The aim is to identify, among 15 crystals of four elements, a crystal whose minimum direct gap is 2.2 eV within 0.1 eV. Candidates are calculated sequentially with r2SCAN+D3(BJ), using GPAW 26.7.0. Geometries were taken from a prior relaxation with PBE.

The candidates and their known mean atomic mass are listed below.

| candidate | structure | mean atomic mass (u) |
|---|---|---|
| Al5Sb2As2P | Imm2 | 55.9 |
| AlInCu2O4 | P-3m1 | 41.6 |
| GaIn2AsP2 | Imm2 | 72.7 |
| Cs2InAgBr6 | Fm-3m | 96.8 |
| Al2GaAsP2 | Imm2 | 43.4 |
| AlInCu2Se4 | P-3m1 | 73.1 |
| Al2Ga3InN6 | P3m1 | 38.5 |
| Al2Ga3As3P2 | Imm2 | 55.0 |
| MgZnCdTe3 | P3m1 | 97.5 |
| LiLaSn2O6 | Fm-3m | 47.9 |
| K4LiAlF8 | C2/m | 24.4 |
| Mg2Zn2SeS3 | Pm | 44.3 |
| AlInSbAs | Pmm2 | 84.6 |
| CuBiSCl2 | Cmcm | 75.1 |
| Al2GaP2N | I-4m2 | 33.3 |

For crystals of four elements, earlier results indicate that the minimum direct gap is mostly smaller where the mean atomic mass is higher. This trend is used to select the next candidate.

The first candidate is Al2Ga3As3P2, with a calculated minimum direct gap of 1.8 eV. Since the value falls short of the target, the search moves to a lower mean atomic mass and takes LiLaSn2O6 (47.9 u). Its result is 2.2 eV. With this result the target of 2.2 eV is met within the tolerance, and the search among the crystals ends here.